## Crystals that contain scandium: selection by refractive index

Calculations with r2SCAN+D3(BJ)-ATM in the unnamed code, made for one candidate at a time, are used to identify which of 12 crystals that contain scandium has a refractive index of 1.88, within 0.04.

Earlier calculations give the band gap of each candidate, as listed below.

| candidate | structure | band gap (eV) |
|---|---|---|
| BaCaScTaO6 | F-43m | 3.692 |
| LiScO2 | P6_3/mmc | 4.381 |
| RbScO2 | P6_3/mmc | 1.568 |
| Sc3InN4 | Pmm2 | 1.766 |
| ScAuO2 | P6_3/mmc | 2.232 |
| Ba2ScTaO6 | Fm-3m | 3.643 |
| Sr2ScNbO6 | Fm-3m | 3.286 |
| CuScO2 | P6_3/mmc | 2.572 |
| Sc4AlN5 | C2/m | 0.595 |
| YScV2O8 | I-4 | 2.863 |
| Sc4InN5 | C2/m | 1.104 |
| Ca2ScTaO6 | Fm-3m | 3.747 |

Guided by earlier results for crystals that contain scandium, in which a larger band gap mostly came with a lower refractive index, the search picks its candidates accordingly.

Calculation begins with Ba2ScTaO6, which gives 2.13. The value is above the target. Moving to a larger band gap, the search turns to LiScO2 (4.381 eV), which gives 1.86. Since its value falls within the tolerance, this crystal is the one sought.